We want to find the pressure at which GeSb2Te2Se2 (R-3m) has a change in volume per atom of −2.2 %, to within 0.3 %, using MACE-MPA-0 calculations in MACE 0.3.16. Calculations are available only at the following settings: 1, 2, 3 and 4 GPa.

We begin at 3 GPa and obtain −5.9 %. This is too low, and from one run alone we cannot tell which way to go. A second run at 4 GPa gives −7.4 %.

From a linear estimate based on the last two runs, the target should be reached near 0.5 GPa. The closest setting we can use is 1 GPa, and it yields −2.3 %. This is within the tolerance, so the search ends here after three runs.